A crystal with the target electron affinity among films with (10-11) faces that contain oxygen

Among 13 films with (10-11) faces that contain oxygen, I searched for one whose electron affinity equals 6.86 eV to within 0.10 eV, using r2SCAN calculations in the unnamed code, one candidate at a time. The table below gives the mean nearest-neighbour distance of every candidate, taken from earlier calculations.

```
candidate          crystal structure                    film  mean nearest-neighbour distance (Å)
KSbO3(10-11)                     R-3                  13.6 Å                                2.092
Li2Nb2SO5(10-11)                   –   9 Å, S at the surface                                1.942
TiFeO3(10-11)                    R-3                   8.3 Å                                1.866
Sc2O3(10-11)                   P-3m1                  10.3 Å                                1.983
TiZnO3(10-11)                    R-3                   8.4 Å                                1.856
Li2Nb2SeO5(10-11)                  –  9 Å, Se at the surface                                1.957
TiNiO3(10-11)                    R-3                   8.4 Å                                1.856
ScInO3(10-11)                    R-3                  13.2 Å                                2.040
Zr2Ge4SO11(10-11)                  –  12 Å, S at the surface                                1.891
SrTa2O6(10-11)                 P-31m                  10.4 Å                                1.968
LiNbO3(10-11)                      –   9 Å, O at the surface                                1.880
GeO2(10-11)                   P3_121                  13.8 Å                                1.713
Sc6TeO12(10-11)                  R-3                  11.8 Å                                1.958
```

Among films with (10-11) faces that contain oxygen, a larger mean nearest-neighbour distance has mostly gone with a smaller electron affinity in earlier results, and I chose candidates accordingly.

For the first candidate, ScInO3(10-11), the calculation gives 3.50 eV. Since the result falls short of the target, the next candidate has a smaller mean nearest-neighbour distance. I took TiZnO3(10-11) (1.856 Å) and obtained 3.79 eV. The value is below the target. Moving to a smaller mean nearest-neighbour distance, I calculated GeO2(10-11), whose mean nearest-neighbour distance is 1.713 Å, and found 6.79 eV. That is within the tolerance of the target, and I stopped the search at this crystal.